## Strain along [001] under uniaxial stress as a control on the volume per atom of SrFeCO2 (P4/mmm)

For SrFeCO2 (P4/mmm), the question is which strain along [001] under uniaxial stress yields a volume per atom of 12.027 Å³ within 0.010 Å³. Calculations with PBE, carried out in Quantum ESPRESSO, provide the answer. No settings other than -0.75, 0, +0.75 and +1.5 % were considered in the runs.

Starting at 0 %, the result is 11.954 Å³.

The current value is too low, and the physics offers a clear guide here: stretching a crystal usually gives it more volume. Following this, the search turns to +0.75 %, where the value is 12.008 Å³.

That moved toward the target without reaching it. Continuing in the same direction to +1.5 % gives 12.060 Å³.

The settings +0.75 % and +1.5 % are neighbours in the available range, and the target of 12.027 Å³ lies between their results, yet neither result falls within the tolerance. The closest is +0.75 %, with 12.008 Å³. A straight line between the two results would reach the target at about +1.02 %.